### A search among crystals that contain silicon for a chosen formation energy

Of 11 crystals that contain silicon, the aim was to identify one with a formation energy of -2.52 eV/atom, to within 0.10 eV/atom. The formation energy was obtained with MACE-MPA-0 in MACE 0.3.16, candidate by candidate. Values of the mean nearest-neighbour distance for all candidates came from earlier calculations and are shown below.

| candidate | structure | mean nearest-neighbour distance (Å) |
|---|---|---|
| Cr2WMoSi8 | P-1 | 2.5360 |
| Zr4Hf3Si | Pmm2 | 2.9323 |
| LaZn3Si2 | P6/mmm | 2.6873 |
| W4Si7Ge | Amm2 | 2.6093 |
| CoSi | rock salt | 2.3371 |
| ZrSiO4 | I4_1/a | 1.7511 |
| ZrSi2GeO8 | Imm2 | 1.8181 |
| MoSiGe | Pnma | 2.5497 |
| CoNiSi | Amm2 | 2.2860 |
| SnSiO4 | P2_1/c | 1.8279 |
| HfSiGe2Sn4O16 | Fmmm | 1.9537 |

Earlier results for crystals that contain silicon showed that those with a larger mean nearest-neighbour distance mostly had a higher formation energy, and this guided the choice of candidates.

For the first candidate, CoNiSi, the calculation gave a formation energy of -0.45 eV/atom. This was too high, so a crystal with a smaller mean nearest-neighbour distance was tried next: ZrSiO4, with a mean nearest-neighbour distance of 1.7511 Å. It gave -3.20 eV/atom. A linear estimate from the last two results put the target near a mean nearest-neighbour distance of 1.8834 Å. The closest remaining candidate was SnSiO4 (1.8279 Å), which gave -2.22 eV/atom. A straight line through the last two results gave about 1.8044 Å for the mean nearest-neighbour distance at the target. The candidate left closest to this was ZrSi2GeO8, at 1.8181 Å, and it gave -2.57 eV/atom. This crystal therefore matched the target of -2.52 eV/atom, and the search was complete after four runs.